**The maximum zone-centre phonon frequency without LO shift of crystals that contain lithium and the search for a prescribed value**

It is asked which of 8 crystals that contain lithium has a maximum zone-centre phonon frequency without LO shift of 581.1 cm⁻¹, within 9.0 cm⁻¹. The maximum zone-centre phonon frequency without LO shift is calculated with PET-MAD-S 1.6 in UPET for one candidate at a time.

The table below lists the volume per atom of the candidates, as obtained in earlier calculations.

```
candidate,volume per atom (Å³)
Ca4Li2ZnCd (R-3m),27.62
Cs2LiAlI6 (P4/mmm),40.14
LiTaS2 (P6_3/mmc),18.87
CsRbLiInCl6 (F-43m),26.90
CsLi2Cl3 (Cmcm),26.96
Na3Li3Sb2 (P3m1),24.55
LiMgBi (half-Heusler),22.61
LiBiBr6 (R-3),30.01
```

For crystals that contain lithium, a larger volume per atom has mostly been found to go with a lower maximum zone-centre phonon frequency without LO shift in earlier results, and the choice of the next candidate is guided accordingly.

As the first candidate, CsRbLiInCl6 is taken. Its maximum zone-centre phonon frequency without LO shift comes out as 289.5 cm⁻¹.

A crystal with a smaller volume per atom is needed because the last value is too low. The choice falls on LiTaS2 (volume per atom 18.87 Å³), which gives 581.5 cm⁻¹.

This crystal meets the target of 581.1 cm⁻¹ within the tolerance and is thus the one that was sought. The search required two runs.